Which pressure brings the minimum direct gap of BN (wurtzite) to 8.293 eV? We accept results within 0.004 eV. Each run is done with VASP 6.6.1 at the LDA level. Runs can be done at 0, 2, 4 and 8 GPa and nowhere else. Any answer has to come from one of these settings.

Starting point: 0 GPa. This gives 8.270 eV.

The opening run used one end of the settings. Its value is below what we want. Only the settings on one side can help now. With 2 GPa, the result is 8.292 eV.

This value is close enough to the target of 8.293 eV. The search took two runs.